Locating a target minimum direct gap for AlN (wurtzite) by scanning the biaxial strain in the (0001) plane

For AlN (wurtzite), the biaxial strain in the (0001) plane giving a minimum direct gap of 4.3 eV within 0.1 eV is sought through PBE calculations in PySCF. Crystal structures were relaxed beforehand with r2SCAN. Within this study, simulations are restricted to 0, +1, +2 and +3 %.

Starting from 0 %, the result is 4.5 eV. Starting from the outermost setting produced a result that was too high. This leaves one side of the range, and +1 % is tried next, giving 4.3 eV. This lies within the tolerance of the target, so the search ends after two runs.